Finding the pressure that gives ZnSe (zinc blende) the wanted band gap

The question addressed here is at which pressure the band gap of ZnSe (zinc blende) reaches 2.548 eV, within 0.006 eV, and calculations with VASP at the N12-SX level are used to answer it. In practice this question can only be addressed at 0, 0.5, 1 and 2 GPa, since these are the only settings at which runs are possible.

The opening run is made at 0 GPa and returns 2.487 eV. A value that is too low at the very end of the range leaves only the settings on one side to be tried, and the search accordingly moved to 1 GPa, where the result was 2.550 eV. The run at 1 GPa, giving 2.550 eV, satisfies the target, and the search ends after two runs.